Among 12 films that contain arsenic, I am looking for one with an electron affinity of 4.101 eV, within 0.030 eV. I calculate the electron affinity one candidate at a time with r2SCAN+D3(BJ) in GPAW 26.7.0. For the structures I used geometries previously relaxed with PBE. Earlier calculations already provide the band gap of each candidate. I list these values here.

| candidate | crystal structure | film | band gap (eV) |
|---|---|---|---|
| Cd2AsCl(11-20) | P3m1 | 4.5 Å | 2.101 |
| GaIn2As3(11-20) | P3m1 | 4.3 Å | 1.812 |
| GaInAs2(11-20) | P3m1 | 6.3 Å | 1.121 |
| Al5Ga5As6P4(11-20) | – | 10 Å, P at the surface | 1.153 |
| Al3Ga2As3P2(100) | Imm2 | 8.0 Å | 1.540 |
| GaInAsP(11-20) | P3m1 | 8.3 Å | 1.739 |
| AlGa2As3(010) | Imm2 | 18.3 Å | 1.262 |
| Ga4SbAsP2(11-20) | – | 8 Å, As at the surface | 1.502 |
| Al5Ga5Sb4As6(11-20) | – | 10 Å, Sb at the surface | 0.647 |
| AlB2AsP2(11-20) | P3m1 | 8.7 Å | 0.751 |
| LiBeAs(100) | P4/nmm | 9.4 Å | 1.411 |
| AlGaSbAs(11-20) | P3m1 | 8.5 Å | 1.437 |

I used a trend from earlier results for films that contain arsenic. Those with a larger band gap mostly have a smaller electron affinity.

First I calculated AlGaSbAs(11-20), and the electron affinity is 3.887 eV. The value is below the target. I therefore chose AlGa2As3(010), with its smaller band gap of 1.262 eV, and got 4.115 eV. With this result, I have found the crystal I was looking for, after two runs.